## Screening of crystals that contain carbon for a chosen maximum zone-centre phonon frequency without LO shift

I wanted to find which of 11 crystals that contain carbon has a maximum zone-centre phonon frequency without LO shift of 622.18 cm⁻¹, within 8.00 cm⁻¹, calculating the maximum zone-centre phonon frequency without LO shift for one candidate at a time with MACE-MPA-0 in MACE.

The mean nearest-neighbour distance of each candidate is known from earlier calculations and is listed below.

<table>
<tr><th>candidate</th><th>structure</th><th>mean nearest-neighbour distance (Å)</th></tr>
<tr><td>Nb3CN2</td><td>R32</td><td>2.245</td></tr>
<tr><td>Si6GeC5</td><td>P31m</td><td>1.960</td></tr>
<tr><td>FeRe2SnC</td><td>P4/mmm</td><td>2.153</td></tr>
<tr><td>TaVC</td><td>P-3m1</td><td>2.114</td></tr>
<tr><td>Ta2W2CN</td><td>P2/m</td><td>2.135</td></tr>
<tr><td>Ta2Cr2CN3</td><td>C2/m</td><td>2.036</td></tr>
<tr><td>NbV2CN2</td><td>Pm</td><td>1.966</td></tr>
<tr><td>CrC</td><td>WC type</td><td>2.029</td></tr>
<tr><td>TaSiC2</td><td>Pm</td><td>1.937</td></tr>
<tr><td>Ta3Nb3C2S4</td><td>P-3m1</td><td>2.371</td></tr>
<tr><td>BaCo2CN</td><td>Fmmm</td><td>2.071</td></tr>
</table>

To choose among the candidates, I rely on earlier results for crystals that contain carbon, which show that those with a larger mean nearest-neighbour distance mostly have a lower maximum zone-centre phonon frequency without LO shift.

I began with Ta2W2CN, whose maximum zone-centre phonon frequency without LO shift I calculated as 498.06 cm⁻¹. To bring the value up, I picked Si6GeC5, with a smaller mean nearest-neighbour distance (1.960 Å), and got 699.71 cm⁻¹. A straight line through the last two results puts the target at a mean nearest-neighbour distance of about 2.027 Å. Of the remaining candidates, CrC comes nearest (2.029 Å), and it gave 410.92 cm⁻¹. From a straight line through the last two results, the target lies at a mean nearest-neighbour distance of about 1.979 Å. The run for NbV2CN2, the nearest remaining candidate at 1.966 Å, gave 618.84 cm⁻¹. This crystal is the one I was looking for.